**Selecting from crystals of space group I4/mmm that contain silicon by volume per atom**

This search goes through 12 crystals of space group I4/mmm that contain silicon to find a volume per atom of 13.8 Å³, within 0.2 Å³. One candidate is calculated at a time, using PET-OMat-S in UPET 0.3.1.

The candidates and their known mean atomic masses are as follows.

```
candidate,mean atomic mass (u)
YNi2Si2,52.49
NiPd2Si6,48.89
ScNi2Si2,43.70
PrAg2Si2,82.56
LaFe2Si2,61.35
SiGe2,57.78
Ca2SiO4,24.61
CeFe2Si2,61.60
ScCo2Si2,43.80
TmFe2Si2,67.36
SrAg2Si2,71.91
LaNi2Si2,62.49
```

Earlier results for crystals of space group I4/mmm that contain silicon show that those with a higher mean atomic mass mostly have a larger volume per atom. This guides the choice of the next candidate.

The search starts with PrAg2Si2, which gives 19.5 Å³. The result is above the target. A crystal with a lower mean atomic mass is next, YNi2Si2 at 52.49 u, and it gives 14.9 Å³. By a linear estimate from the last two results, the target lies near a mean atomic mass of 45.30 u. The closest candidate left is ScCo2Si2 (43.80 u). It gives 13.7 Å³. The result meets the target value 13.8 Å³. This crystal is the one sought, found after three runs.